### Electron affinity of MoTe2 (P6_3/mmc) as a function of number of layers

The question is at which number of layers the electron affinity of MoTe2 (P6_3/mmc) comes to 3.94 eV to within 0.01 eV. It is answered by calculations with LDA in PySCF. No relaxation was performed at this stage. The structures had already been relaxed with rev-vdW-DF2. The protocol allows calculations at 1, 2, 3 and 4 layers and at no intermediate or further settings.

The first run is made at 4 layers and gives 4.18 eV.

The first run used an end setting of the range and its result was too high, so only settings on one side remain. The next is 3 layers, which gives 4.14 eV.

The change was in the right sense but too small. A run further along, at 2 layers, yields 4.06 eV.

The step went in the right direction but not far enough, so the next run is at 1 layer, further on. It gives 3.94 eV.

This meets the target of 3.94 eV within the tolerance, and the search stops here.